The band gap of Sn4SeS3 (single layer) is to reach 1.047 eV within 0.010 eV. The biaxial strain in its plane needed is found by calculations with PBEsol in FLEUR. Only the settings 0, +0.75, +1.5 and +2.25 % are available for runs.

At 0 %: 0.758 eV. The first run used the extreme setting, and its value was too low, so only settings on one side remain. Next is +0.75 %, giving 0.849 eV. The last two runs, joined by a straight line, put the target near +2.38 %. At +2.25 %, the closest setting available: 1.046 eV. That matches 1.047 eV within tolerance, and the search stops here, after three runs.

The table lists every run in the order performed.

```json
[
  {"strain (%)": 0, "band gap (eV)": 0.758},
  {"strain (%)": 0.75, "band gap (eV)": 0.849},
  {"strain (%)": 2.25, "band gap (eV)": 1.046}
]
```